## Finding a wanted elastic constant C13 among crystals that contain selenium

Which of 10 crystals that contain selenium has an elastic constant C13 of 38 GPa, within 1 GPa? To answer this, the elastic constant C13 is computed with Stillinger-Weber, using LAMMPS, for one candidate at a time.

Earlier calculations give the mean nearest-neighbour distance of each candidate, as listed in the following table.

```
candidate,structure,mean nearest-neighbour distance (Å)
ZnCd2Se3,P3m1,2.53
Zn3Hg3TeSe3S2,P31m,2.47
Hg6Te3Se2S,P3m1,2.65
Zn4CdTeSe4,R3m,2.50
Cd4HgSe5,I-4,2.62
Zn6Te5Se,P3m1,2.59
ZnCd4Te4Se,R3m,2.70
ZnCdSe2,I-42d,2.51
Hg8Se3S5,P3m1,2.55
Zn5CdSe4S2,R3,2.42
```

The choice is guided by earlier results for crystals that contain selenium, in which a larger mean nearest-neighbour distance was mostly accompanied by a lower elastic constant C13.

1. The first calculation is made for Hg6Te3Se2S and yields 35 GPa.
2. The value falls short of the target. The next choice is Cd4HgSe5, which has a smaller mean nearest-neighbour distance of 2.62 Å, and the calculation gives 38 GPa.

Since this result is within the tolerance of the target value, the search among the candidates is complete.